We want the biaxial strain in the (110) plane that brings the band gap of GaInAsP (P-4m2) to 0.280 eV, with a tolerance of 0.005 eV. To find it, we run calculations with PBE in VASP at several settings. Keep in mind that results can be obtained for -3.6, -2.4, -1.2 and 0 % only, so those are the settings we can check.

The first run, at 0 %, gives 0.192 eV.
We began at one end of the range and got a value below the target. The search can only continue in one direction now. Trying -2.4 % gives 0.262 eV.
The direction was right, so we continue further, to -3.6 %. The result is 0.283 eV.
That is within the tolerance of the target, so no further runs are needed.
Interpolated between the calculated points, the exact value of 0.280 eV falls near -3.43 %.

For reference, here are all the runs from this exercise, in the order they were carried out.

```
strain (%)	band gap (eV)
0	0.192
-2.4	0.262
-3.6	0.283
```